### Selecting a crystal by maximum gap near the Fermi level from a set of point defects in crystals that contain silicon

We want to find, among 10 point defects in crystals that contain silicon, a crystal with a maximum gap near the Fermi level of 1.9 eV, allowing 0.1 eV either way. The maximum gap near the Fermi level is calculated one candidate after another with PBEsol in GPAW 26.7.0.

The table below lists, for each candidate, the distance to the site's neighbours obtained in earlier calculations.

| candidate | crystal structure | defect | mean distance to neighbours (Å) |
|---|---|---|---|
| Si2GeSnO8 | Immm | Ta-doped, cell of 48 atoms | 1.988 |
| ZnSiH2O4 | Pm | Sb-doped, cell of 32 atoms | 2.134 |
| SiS2 | I-42d | Mn-doped, cell of 24 atoms | 2.176 |
| Si3Ge | Cmcm | P-doped, cell of 32 atoms | 2.363 |
| TiSiC2 | P3m1 | Al-doped, cell of 36 atoms | 2.036 |
| SiO2 | P4_2/mnm | P-doped, cell of 24 atoms | 2.084 |
| Si11Ge | Pmm2 | Mg-doped, cell of 24 atoms | 2.756 |
| Si3GeO8 | C2 | Ag-doped, cell of 24 atoms | 1.945 |
| Si2Ge | C2/m | Sn-doped, cell of 24 atoms | 2.534 |
| Zn2SiGeP4 | I-4 | Sn-doped, cell of 32 atoms | 2.475 |

For point defects in crystals that contain silicon, earlier results indicate that distance to the site's neighbours and maximum gap near the Fermi level mostly run against each other. A larger distance to the site's neighbours tends to mean a smaller value of maximum gap near the Fermi level, and we let this steer the search.

The search opens with Al-doped TiSiC2, whose maximum gap near the Fermi level is 1.0 eV. That falls short, so we pick a candidate with a smaller distance to the site's neighbours, namely Ag-doped Si3GeO8 (1.945 Å), which yields 2.0 eV. So the answer is Ag-doped Si3GeO8, with 2.0 eV, found after two runs.